The search concerns which of 10 germanium-doped crystals has a change in volume per atom of 0.5 % to within 0.1 %. Candidates are evaluated one by one using rVV10 in the unnamed plane-wave code. Below, the candidates are given with the distance to the site's neighbours known from earlier calculations.

| candidate | crystal structure | defect | mean distance to neighbours (Å) |
|---|---|---|---|
| Bi4Se3 | R-3m | Ge-doped, cell of 28 atoms | 2.97 |
| Bi3SbTe5Se | Cm | Ge-doped, cell of 40 atoms | 3.07 |
| PdN2O6 | P2_1/c | Ge-doped, cell of 36 atoms | 1.73 |
| HgSe | P3_221 | Ge-doped, cell of 24 atoms | 2.73 |
| MgSiTe3 | R3m | Ge-doped, cell of 35 atoms | 2.95 |
| SiS2 | Ibam | Ge-doped, cell of 48 atoms | 2.25 |
| ZrS2 | CdI2 type | Ge-doped, cell of 27 atoms | 2.87 |
| BiSbTe3 | R3m | Ge-doped, cell of 35 atoms | 3.12 |
| Bi4Sb2Te8S | C2/m | Ge-doped, cell of 30 atoms | 3.09 |
| TiPBr | P3m1 | Ge-doped, cell of 27 atoms | 2.62 |

In previous results for germanium-doped crystals, the distance to the site's neighbours and the change in volume per atom tend to move in opposite directions, so a larger distance to the site's neighbours is taken to indicate a smaller change in volume per atom when candidates are selected.

1. Calculation of the first candidate, Ge-doped PdN2O6, gives 4.3 %.
2. A larger distance to the site's neighbours is sought next because the value is too high, and Ge-doped TiPBr, with a distance to the site's neighbours of 2.62 Å, gives -0.1 %.
3. The result lies below the target, and the next candidate is therefore Ge-doped SiS2, whose distance to the site's neighbours is smaller at 2.25 Å. A value of 0.4 % is obtained.

The target of 0.5 % is thus met by this crystal, and no further candidates were examined.